Target: a density of states near the Fermi level of 0.21 states/eV per atom, within 0.03 states/eV per atom, among 12 crystals that contain iridium. Candidates are computed one by one using r2SCAN in GPAW 26.7.0.

The mean nearest-neighbour distance of each candidate is known from earlier calculations and listed below.

\begin{tabular}{lrr}
\hline
candidate & structure & mean nearest-neighbour distance (Å) \\
\hline
InIrP & half-Heusler & 2.624 \\
Ga4CoIr3 & Im-3m & 2.600 \\
HfFeIr6 & Fm-3m & 2.750 \\
AlCoIrW & P4mm & 2.530 \\
RhIr & Pmmm & 2.709 \\
Ir2Si & P6\_3/mmc & 2.511 \\
PdIrSi2 & Pmn2\_1 & 2.395 \\
Cu7Ir & P-6m2 & 2.375 \\
NbCo2Ir & Heusler & 2.611 \\
BaIr2P2 & I4/mmm & 2.567 \\
IrRu3 & P-3m1 & 2.642 \\
PtIrRuW & Pmm2 & 2.703 \\
\hline
\end{tabular}

For crystals that contain iridium, earlier results mostly pair a larger mean nearest-neighbour distance with a higher density of states near the Fermi level, and this guides the search.

1. Starting with InIrP, the density of states near the Fermi level comes out as 0.50 states/eV per atom.
2. Above the target, hence Ir2Si next, whose mean nearest-neighbour distance of 2.511 Å is smaller. Result: 0.46 states/eV per atom.
3. Too high. Next is PdIrSi2, with the smaller mean nearest-neighbour distance of 2.395 Å, giving 0.16 states/eV per atom.

After three runs, the search stops without a find. Going by the results and the search rule, the mean nearest-neighbour distance should be between 2.395 Å and 2.511 Å, and none of the remaining candidates has a value in that range. The closest was PdIrSi2, with 0.16 states/eV per atom.